Among 12 crystals of space group R-3m that contain oxygen, one with an elastic constant C12 of 93 GPa, within 3 GPa, was sought by calculating candidates in sequence with SevenNet 0.13.0 and SevenNet-0. I list below the volume per atom of the candidates, as known from earlier calculations.

| candidate | volume per atom (Å³) |
|---|---|
| KBiO2 | 18.03 |
| NaCu3O2 | 14.69 |
| AlAuO2 | 11.52 |
| Zr2CO | 12.75 |
| CaZr4O8 | 15.60 |
| Sr2Ir3O8 | 14.42 |
| NaBiO2 | 15.57 |
| LiBiO2 | 13.69 |
| Rb2Al2SO3 | 20.44 |
| Cu3AgO2 | 14.04 |
| Ca2Ir3O8 | 13.36 |
| MgPtO2 | 11.72 |

In earlier results for crystals of space group R-3m that contain oxygen, those with a larger volume per atom mostly had a lower elastic constant C12. I relied on this when choosing the next candidate.

1. I began with NaBiO2, which gave 41 GPa.
2. As the result was below the target, the next candidate needed a smaller volume per atom. MgPtO2, with 11.72 Å³, gave 65 GPa.
3. This is too low, so I turned to a crystal with a smaller volume per atom: AlAuO2, whose volume per atom is 11.52 Å³. It gave 93 GPa.

That places the crystal within the tolerance, and the search among the candidates ended there.